It is asked which of 11 crystals that contain selenium has a refractive index at 589 nm of 4.1, within 0.1. The refractive index at 589 nm is calculated with rev-vdW-DF2 in VASP for one candidate at a time. The table below lists the band gap of the candidates, as obtained in earlier calculations.

| candidate | band gap (eV) |
|---|---|
| Sc3SbTe4Se2 (Pm) | 0.521 |
| Se2C (P6_3/mmc) | 0.000 |
| WSe2 (P6_3/mmc) | 0.940 |
| Hg4Se3S (Cm) | 0.711 |
| HgGeSe (P3m1) | 0.000 |
| ZnGeSe (P3m1) | 0.000 |
| TiSn3Se7S (Pm) | 0.000 |
| CdGeSe (P3m1) | 0.000 |
| SiSe2 (CdI2 type) | 0.317 |
| Se2C (CdI2 type) | 0.000 |
| Hg4Se3S (Pm) | 0.690 |

The choice is guided by a trend seen in earlier results for crystals that contain selenium: among them, a larger band gap mostly goes with a higher refractive index at 589 nm.

For the first candidate, Se2C (P6_3/mmc), the calculation gives 3.7.

To raise the result, a crystal with a larger band gap is required, and SiSe2, with 0.317 eV, is selected. It gives 3.7.

The value is too low. The next candidate is therefore Sc3SbTe4Se2, whose band gap is larger, at 0.521 eV, and for which 4.2 is obtained.

This crystal is therefore the one that was sought, and the search ends.